Selecting among crystals of space group Pm by their minimum direct gap

Using optB88-vdW in VASP, we went through 8 crystals of space group Pm one candidate at a time, looking for one with a minimum direct gap of 0.816 eV, within 0.060 eV. The geometries used throughout were relaxed beforehand with rVV10, a different method from the one used for the properties. Below, the candidates are listed together with their known mean atomic mass.

```
candidate	mean atomic mass (u)
Sn4TeSeS2	93.19
Ge3SnSe2S2	69.83
CdSn5O6	66.83
WMoO6	46.97
Sn4Se3S	92.98
CdSn5S6	74.86
WMo3O12	41.48
Ge4Se3S	69.94
```

In earlier results for crystals of space group Pm, candidates with a higher mean atomic mass mostly had a smaller minimum direct gap, so we let the mean atomic mass steer the search.

Calculating CdSn5O6 first, we find a minimum direct gap of 1.423 eV. The value lies above the target, so we move to Sn4Se3S, whose higher mean atomic mass of 92.98 u should help. It gives 0.971 eV. This is too high, so we turn to a crystal with a higher mean atomic mass: Sn4TeSeS2, whose mean atomic mass is 93.19 u. It gives 0.822 eV. This is close enough to 0.816 eV to satisfy the tolerance, and we take this crystal as the result.